The question is which of 16 crystals that contain tungsten comes within 0.030 states/eV per atom of a density of states near the Fermi level of 0.249 states/eV per atom. Calculations with r2SCAN in VASP 6.6.1 check one candidate at a time. Each candidate already has a calculated mean nearest-neighbour distance. The values are these:

| candidate | structure | mean nearest-neighbour distance (Å) |
|---|---|---|
| NbW6 | C2/m | 2.7349 |
| IrWO5 | Amm2 | 1.8941 |
| HfRuWC | P-6m2 | 2.3150 |
| TaRu6W | P4/mmm | 2.7049 |
| RbWP2F | P4/mmm | 2.5068 |
| CoIrRuW | Pmmm | 2.6431 |
| NbAl6W | C2/m | 2.6841 |
| KNbZnWO6 | F-43m | 2.1195 |
| CuW | P4/nmm | 2.5806 |
| WMo | Imma | 2.7388 |
| Ta3W2C5 | I4/mmm | 2.1999 |
| TaW | R-3m | 2.8331 |
| TaWN2 | P3m1 | 1.9686 |
| Zr3W2N5 | P-6m2 | 2.2137 |
| WMo | Cmme | 2.7356 |
| TiW | Cmmm | 2.7438 |

Earlier results for crystals that contain tungsten show a trend: the mean nearest-neighbour distances and densities of states near the Fermi level mostly rise together. This trend steers the choice of the next candidate.

The candidate HfRuWC goes first and gives 0.438 states/eV per atom. Since the value is too high, we choose KNbZnWO6, whose mean nearest-neighbour distance is smaller at 2.1195 Å. Its result is 0.298 states/eV per atom. The linear estimate from the last two results is a mean nearest-neighbour distance of about 2.0511 Å. The nearest remaining candidate is TaWN2, at 1.9686 Å, which gives 0.733 states/eV per atom. For TaWN2, the value moves the wrong way. The mean nearest-neighbour distance alone does not settle the outcome. Since the value is too high, we choose IrWO5, whose mean nearest-neighbour distance is smaller at 1.8941 Å. Its result is 0.237 states/eV per atom. This is the crystal sought. The search takes four runs in all.